# A target band gap among crystals that contain oxygen

Which of 10 crystals that contain oxygen has a band gap of 4.207 eV, within 0.200 eV? Candidates are calculated one at a time, using WC in GPAW 26.7.0. Structure relaxation used a different method: r2SCAN. The mean atomic mass of all candidates is already at hand:

```
candidate   structure  mean atomic mass (u)
Sr2CuCl2O2     I4/mmm                 48.81
ZrHf2VO8         Cmmm                 52.26
BiO2         P4_2/mnm                 80.33
InCuSn2O6          R3                 51.18
Ca2SnPbO6       Fm-3m                 50.21
AlPO4             I-4                 20.33
InPO4          P3_121                 34.96
Ta2O5            Pmmn                 63.13
GeO2           P6_222                 34.88
TaNbO5             Pm                 50.55
```

Earlier results for crystals that contain oxygen show a trend. Those with a higher mean atomic mass mostly have a smaller band gap. This guides the choice. Candidate one is TaNbO5. Result: 1.730 eV. The result is too low. Next is GeO2, with a lower mean atomic mass (34.88 u). It gives 3.285 eV. By a linear estimate, the target lies near a mean atomic mass of 25.59 u. The next candidate is AlPO4 (20.33 u), the closest left. It gives 6.290 eV. The search is complete, with three runs made in total. It did not find the wanted crystal. Its mean atomic mass should be between 20.33 u and 34.88 u, judging by the results and the search rule. The untried candidates all lie outside that range. GeO2's result of 3.285 eV was the closest.